### Selection among crystals of three elements by effective hole mass

The aim is to identify which of 14 crystals of three elements has an effective hole mass of 1.346 mₑ, within 0.060 mₑ. The effective hole mass is calculated for one candidate at a time, using PBEsol in VASP. Earlier calculations provide the band gap for every candidate, as summarised in the following table.

| candidate | structure | band gap (eV) |
|---|---|---|
| RbKS3 | Cmc2_1 | 1.3 |
| Al5InAs6 | Pmm2 | 1.2 |
| BaGa2O4 | Cc | 3.0 |
| Sr5Se4O | I4/mmm | 1.7 |
| ScIn2N3 | P3m1 | 0.7 |
| ZnCd3Se4 | Pc | 0.6 |
| Cd3Se2S | I-4m2 | 0.6 |
| Sr3PCl3 | Pm-3m | 1.5 |
| GaAuS2 | R-3m | 0.5 |
| CsZnAs | P-6m2 | 0.3 |
| NaBrF | I4/mmm | 0.8 |
| Ca3AsI3 | Pm-3m | 1.2 |
| SrZnO2 | R-3m | 2.3 |
| ScSbO4 | Cmmm | 1.5 |

Previous calculations on crystals of three elements show a tendency for the effective hole mass to be larger when the band gap is larger. This tendency informs the choice of the next candidate. Sr5Se4O is taken as the first candidate. The calculated effective hole mass is 0.448 mₑ. This is too low, so a crystal with a larger band gap is chosen next: BaGa2O4, with a band gap of 3.0 eV. It gives 1.403 mₑ. This is the crystal that was sought, and the search concludes here.